This record asks which of 10 crystals with the wurtzite structure has a lattice parameter a of 4.337 Å, to within 0.060 Å. The lattice parameter a is calculated for one candidate at a time with PBEsol in VASP 6.6.1.

The mean atomic mass of each candidate is already known and is listed below.

```
candidate  mean atomic mass (u)
CrSe                       65.5
GaP                        50.3
CuS                        47.8
CoAs                       66.9
GaAs                       72.3
GaSb                       95.7
GaN                        41.9
GaBi                      139.4
CuH                        32.3
ZrS                        61.6
```

Among crystals with the wurtzite structure, a higher mean atomic mass has mostly gone with a larger lattice parameter a in earlier results. The search used this as a guide.

1. A first calculation for ZrS returns 3.470 Å.
2. With the result too low, the next choice is GaSb, which has a higher mean atomic mass (95.7 u). The calculation gives 4.306 Å.

The result lies within the tolerance, which makes this the crystal being looked for.